**Screening of crystals that contain germanium for a chosen mean nearest-neighbour distance**

The task was to identify, among 11 crystals that contain germanium, a crystal with a mean nearest-neighbour distance of 1.787 Å ± 0.010 Å. I calculated candidates one by one using PET-OMAD-S+D3(BJ) in UPET. The table below lists the mean atomic mass of each candidate, which was already known.

```
candidate      structure  mean atomic mass (u)
SiGeO4            P2_1/c                  27.5
In4GeBi2Te         I-42m                 134.7
GeSn5C6             P31m                  61.5
TiSiGeN4              Pm                  29.2
Ge3SnO8             C2/m                  38.7
Si3Ge3N8            R-3m                  29.6
GeO2              P6_222                  34.9
Si3GeO8              R-3                  23.7
HfSi2Ge4SnO16       C2/m                  37.5
Ge2SiN4           P2_1/m                  32.8
TiGe3O8             C2/m                  32.8
```

Earlier results for crystals that contain germanium link the two properties: a higher mean atomic mass mostly means a larger mean nearest-neighbour distance. I pick the candidate accordingly.

1. I began with GeSn5C6, whose mean nearest-neighbour distance I calculated as 2.077 Å.
2. The result is above the target. Next came TiSiGeN4, with a lower mean atomic mass of 29.2 u, which gave 1.788 Å.

This crystal is the one I was looking for.